The aim is to find the biaxial strain in the (001) plane at which the volume per atom of Si2Ge2Sn (Cm) reaches 24.6 Å³, within 0.1 Å³. This is determined by a series of PBEsol calculations in SIESTA 5.4.2. Within this study, a crystal can be evaluated at 0, +0.5, +1 and +1.5 % only.

The search begins at +0.5 %, where the result is 24.2 Å³. So far the value is too low. It is known that stretching a crystal usually gives it more volume. The search therefore moves to +1.5 %, and the result is 24.6 Å³. This is within the tolerance around the target, and no further runs are needed. The search required two runs in total.